## Tuning the transverse strain of InSe (P6_3/mmc) through the strain along [11-20] under uniaxial stress

At which strain along [11-20] under uniaxial stress does the transverse strain of InSe (P6_3/mmc) reach 0.13 %, to within 0.03 %? Calculations with rVV10 in the unnamed plane-wave code answer the question. The available runs cover -1, -0.5, +0.5 and +1 % and nothing in between.

The search opens at -1 %, where the result is 0.26 %. The value so far is too high. Since a crystal that is stretched in one direction usually shrinks across it, the next setting to try is -0.5 %, which gives 0.13 %. This lies close enough to the target to end the search.